Aim: find which of 16 crystals that contain antimony reaches a mean nearest-neighbour distance of 2.723 Å, give or take 0.040 Å. Method MACE-MPA-0, program MACE, one crystal at a time.

The mean atomic mass of each candidate, known before the search:

| candidate | structure | mean atomic mass (u) |
|---|---|---|
| SrHfBi2Sb4 | P4/mmm | 146.4 |
| Cd4B3SbO10 | Cm | 42.4 |
| GaSbTe2Se | Imm2 | 105.1 |
| MnPd2Sb | Heusler | 97.4 |
| Y2Ni3SbCl | R3m | 73.0 |
| Al4In2Sb3As3 | Cm | 77.3 |
| CdHgSbCl | P3m1 | 117.6 |
| RbSn2Sb3O12 | R-3 | 48.9 |
| CoCuSbAs | P3m1 | 79.8 |
| Cd2Sb2O7 | Fd-3m | 52.8 |
| AlIn2Sb2As | Cm | 95.8 |
| GdY3Ni4Sb4 | P-43m | 95.5 |
| Li4TaSbO6 | C2 | 35.5 |
| Zr2AlRh4Sb | R-3m | 92.9 |
| Cs2NbSbO6 | P4/mmm | 57.6 |
| Ni2SbAs | P-6m2 | 78.5 |

I go by a trend from earlier results for crystals that contain antimony: the ones with a higher mean atomic mass mostly also have a larger mean nearest-neighbour distance.

The first crystal I calculate is Cd4B3SbO10, with a mean nearest-neighbour distance of 1.659 Å. The result is too low. Next is CdHgSbCl, with a mean atomic mass of 117.6 u, which is higher. It gives 2.706 Å. This is the crystal sought. Search finished after two runs.